The question is at which biaxial strain in the (110) plane the bulk modulus of AlBN2 (P-4m2) reaches 279.6 GPa, to within 2.0 GPa. Calculations with Quantum ESPRESSO at the PBEsol level are used to answer it. Calculations are, however, available only at -2, -1, 0, +1 and +2 %, so the answer must be drawn from these settings alone.

At 0 %, the calculation yields 267.5 GPa. To learn how the value responds, a second calculation is carried out at +2 %, the first having come out too low. It yields 245.9 GPa. Taking the last two results to lie on a straight line gives an estimate of about −1.1 %, and the run is made at the nearest available setting, −1 %. It gives 279.1 GPa. With the target met to within the tolerance, nothing further is required.

The table that follows sets out all of these runs in the sequence in which they were performed.

```
strain (%)	bulk modulus (GPa)
0	267.5
2	245.9
-1	279.1
```